The question was which of 11 crystals that contain aluminium has a Young's modulus of 127 GPa, within 10 GPa. We calculated the Young's modulus for one candidate at a time with PET-OMAD-S in UPET.

The table below lists the volume per atom of each candidate, taken from earlier calculations.

```
candidate   structure  volume per atom (Å³)
AlGaIn3N5          Cm                  13.5
AlIn2As3        I-4m2                  26.3
Al2InP3          Imm2                  21.9
AlBSbP           P3m1                  19.2
Al3Sb2P          P3m1                  26.0
Ti3Al2W3C4       P3m1                  12.0
AlGa4P5           I-4                  20.2
VAlFe2        Heusler                  11.2
YScAl2N4         C2/m                  10.5
AlGaCu2Te4        I-4                  27.0
TiAlCuIr        F-43m                  13.7
```

Among crystals that contain aluminium, a larger volume per atom had mostly gone with a lower Young's modulus in earlier results, and we chose candidates accordingly.

First calculated was AlGaIn3N5, with a Young's modulus of 173 GPa.

This was too high, so a crystal with a larger volume per atom came next: TiAlCuIr, whose volume per atom is 13.7 Å³. It gave 129 GPa.

So this was the crystal in question, found after two runs.